The question is which of 11 crystals of space group I-42m has an effective electron mass of 0.06 mₑ, within 0.01 mₑ. The effective electron mass is calculated for one candidate at a time with PBEsol in VASP 6.6.1. From earlier calculations, the following values of band gap are available for the candidates:

```
candidate   band gap (eV)
Al4Sb3As            0.982
Mg2AlAgS4           2.341
Zn2AlAgTe4          1.064
Zn2AlAgS4           1.825
CdAg2SiSe4          0.311
Ga4AsP3             1.288
NaLaGe2O6           1.359
Mg2InAgSe4          1.089
Li2ZnSnS4           1.766
ScAl2InO6           1.696
Al4GeSb2Te          0.915
```

For crystals of space group I-42m, earlier results indicate that the effective electron mass is mostly larger when the band gap is larger. This trend was applied when selecting candidates.

A first calculation for Al4Sb3As yields 0.18 mₑ. Too high a value is found, so the search moves to a smaller band gap. For CdAg2SiSe4, with 0.311 eV, 0.06 mₑ is obtained. The target of 0.06 mₑ is met within the tolerance, so this crystal is the one that was looked for.